To find the biaxial strain in the (001) plane at which the mean nearest-neighbour distance of HfTiO4 (Pc) comes to 1.8961 Å, give or take 0.0009 Å, I did a series of PBEsol runs in the unnamed plane-wave code. The only settings available for runs are -2.4, -1.6, -0.8 and 0 %.

First run: 0 %, result 1.9078 Å. The result so far is too high. Since stretching a crystal usually moves its atoms apart, I moved to −0.8 %, which gives 1.9018 Å. A straight line through the last two runs reaches the target at about −1.56 %. The nearest setting available is −1.6 %, which gives 1.8961 Å. That is within the tolerance, so the search ends here.